Screening crystals of space group P-3m1 by c-axis product of resistivity and mean free path

Which of 8 crystals of space group P-3m1 has a c-axis product of resistivity and mean free path of 9.2 ×10⁻¹⁶ Ω m², within 0.4 ×10⁻¹⁶ Ω m²? We calculate the c-axis product of resistivity and mean free path with PBEsol in Quantum ESPRESSO 7.5, one candidate at a time.

Previous calculations supply the volume per atom for all candidates, which the table shows.

| candidate | volume per atom (Å³) |
|---|---|
| Ti2TaC2N | 10.071 |
| ZrHf2CN2 | 11.816 |
| Sc2ZrN3 | 11.344 |
| TaNb2C3 | 10.997 |
| Al2Ru3Si | 12.777 |
| HfTaN2 | 11.165 |
| HfNbC2 | 12.245 |
| Ti2RuC2N | 9.627 |

For crystals of space group P-3m1, earlier results link a larger volume per atom to a larger c-axis product of resistivity and mean free path in most cases. We let this steer the search.

1. We start with Ti2RuC2N, whose c-axis product of resistivity and mean free path comes out at 6.9 ×10⁻¹⁶ Ω m².
2. We need a higher value, so we choose Ti2TaC2N, with a larger volume per atom of 10.071 Å³. Its result is 9.1 ×10⁻¹⁶ Ω m².

So this is the crystal we want. The search takes two runs in total.